We sought the biaxial strain in the (110) plane at which the mean nearest-neighbour distance of EuZn2Ge2 (P4/nmm) reaches 2.6443 Å, within 0.0020 Å, using PBEsol calculations in VASP 6.6.1. Runs can be carried out only at 0, +1.5, +3 and +4.5 %, with no intermediate settings.

A first calculation at +4.5 % gives a value of 2.6763 Å.

With the current value too high, the choice of the next setting follows from the fact that stretching a crystal usually moves its atoms apart. Accordingly, +3 % is calculated next and yields 2.6582 Å.

From a straight line through the last two points, the target should lie at roughly +1.8 %. The run at +1.5 %, the nearest setting available, yields 2.6431 Å.

With this result inside the tolerance, the search stops, having taken three runs in total.

The following table gathers the complete set of runs from the preceding discussion, ordered as they were made.

| strain (%) | mean nearest-neighbour distance (Å) |
|---|---|
| 4.5 | 2.6763 |
| 3 | 2.6582 |
| 1.5 | 2.6431 |